Using PBEsol in VASP, I searched for the share of Si replaced by Ti at which SiO2 (P3_121) has a maximum zone-centre vibration frequency of 1141.77 cm⁻¹, within 8.00 cm⁻¹. Settings other than 0, 33.3, 66.7 and 100 % could not be run, so only those values are covered.

Starting at 33.3 %, the result is 1092.49 cm⁻¹. That is too low, and one run doesn't show which way to go, so the second run is at 66.7 %. It gives 1048.57 cm⁻¹. That step went the wrong way, so the next run is at 0 %, on the other side. It gives 1140.45 cm⁻¹. Close enough: the result is within tolerance, and three runs were needed in total.

Here are all the runs described above, in the order I made them:

| share replaced (%) | max. vibration at Γ (cm⁻¹) |
|---|---|
| 33.3 | 1092.49 |
| 66.7 | 1048.57 |
| 0 | 1140.45 |